The aim here is to find the pressure at which Cs2NbCuSe4 (Fddd) has a lattice parameter a of 5.685 Å, within 0.002 Å. The lattice parameter a was calculated with PBEsol in the unnamed plane-wave code. The setting can take only the values 0, 0.5, 1 and 1.5 GPa, and no other values were available for the calculations.

A first run at 0 GPa gives 5.720 Å. At this point the value is too high. It is known that pressure usually shortens the lattice parameters. Following this, we chose 0.5 GPa, which gives 5.706 Å. Moving in the same direction, but further, to 1.5 GPa, gives 5.686 Å. This value is close enough to the target of 5.685 Å, and no further runs are needed.